An elastic constant C11 of 604.22 GPa, within 20.00 GPa, is sought among 11 crystals that contain zirconium. For this purpose, the candidates are calculated individually with GPAW at the LDA level. The candidates are listed below together with their formation energy, taken from earlier calculations.

| candidate | structure | formation energy (eV/atom) |
|---|---|---|
| ZrGeO4 | I-4m2 | −2.815 |
| Ba2ZrPbO6 | P4/mmm | −2.868 |
| ZrSeS | P3m1 | −1.535 |
| CaZrAl2Pb2 | I4mm | −0.279 |
| LiZrSiP | P4/nmm | −0.959 |
| ZrTaCN | P4/mmm | −1.376 |
| Ca2ZrPbO6 | P4/mmm | −2.651 |
| Ba2ZrSnO6 | Fm-3m | −3.164 |
| ZrO2 | fluorite | −3.853 |
| ZrSi | rock salt | −0.759 |
| Sr2ZrPbO6 | P4/mmm | −2.806 |

Candidates were chosen with reference to earlier results for crystals that contain zirconium, which show that a higher formation energy mostly goes with a lower elastic constant C11.

The first candidate is Ba2ZrSnO6, for which an elastic constant C11 of 322.00 GPa is obtained. This result is too low, so a crystal with a lower formation energy is taken next: ZrO2, with a formation energy of −3.853 eV/atom. It gives 586.12 GPa. This is within the tolerance of the target, 604.22 GPa, and this crystal is therefore identified as the one sought. The search ended after two runs.